## A search among crystals that contain arsenic for a chosen isotopically pure lattice thermal conductivity at 300 K

Calculations with PBEsol in the unnamed plane-wave code were made one candidate at a time to find which of 10 crystals that contain arsenic had an isotopically pure lattice thermal conductivity at 300 K of 21.43 W/(m K), with a tolerance of 1.00 W/(m K). Earlier calculations had already given the Debye temperature for every candidate. These values are collected below.

| candidate | structure | elastic Debye temperature (K) |
|---|---|---|
| Ga5AsP4 | Imm2 | 409.50 |
| Mg2AsN3 | Cmc2_1 | 622.52 |
| AlIn4As5 | R3m | 255.43 |
| In5SbAs4 | Imm2 | 227.47 |
| In5As3P2 | R3m | 256.69 |
| AlGaSbAs | P3m1 | 294.98 |
| Al6Sb2AsP3 | P3m1 | 385.39 |
| Al2Ga4Sb3As3 | P3m1 | 293.09 |
| In7Sb2As4P | R3m | 221.25 |
| In5Sb2As3 | Imm2 | 217.86 |

Earlier results for crystals that contain arsenic had shown that those with a higher Debye temperature mostly had a higher isotopically pure lattice thermal conductivity at 300 K, and this guided the choice.

The first candidate was In7Sb2As4P, whose isotopically pure lattice thermal conductivity at 300 K came out at 8.38 W/(m K). Too low a value led to Ga5AsP4, whose Debye temperature of 409.50 K was higher. The calculation gave 43.53 W/(m K). By a linear estimate through the last two results, the target lay at a Debye temperature of about 291.14 K. Of those not yet calculated, Al2Ga4Sb3As3, at 293.09 K, came closest. It gave 19.82 W/(m K). A linear estimate from the last two results placed the target near a Debye temperature of 300.99 K. The closest remaining candidate was AlGaSbAs, with 294.98 K, which gave 15.97 W/(m K). Contrary to the rule of thumb, AlGaSbAs gave a value further from the target. The Debye temperature was thus not the only factor, and the search continued. Since the result was too low, the search moved to Al6Sb2AsP3, a crystal with a higher Debye temperature of 385.39 K. Its value was 21.99 W/(m K). The crystal examined last was accordingly the one being looked for.